On the strain along [100] under uniaxial stress needed for a given mean nearest-neighbour distance in SrCuTeF (P4/nmm)

Which strain along [100] under uniaxial stress gives SrCuTeF (P4/nmm) a mean nearest-neighbour distance of 2.609 Å, within 0.001 Å, is determined here by calculations with rev-vdW-DF2 in CP2K 2026.2. Runs could be performed at -2.4, -1.2, 0 and +2.4 % and at no other settings.

At 0 %, the first run yields 2.605 Å.
The value so far was too low. Since stretching a crystal usually moves its atoms apart, the next run moved to +2.4 %, which gave 2.609 Å.
The result falls within the tolerance, which concluded the search.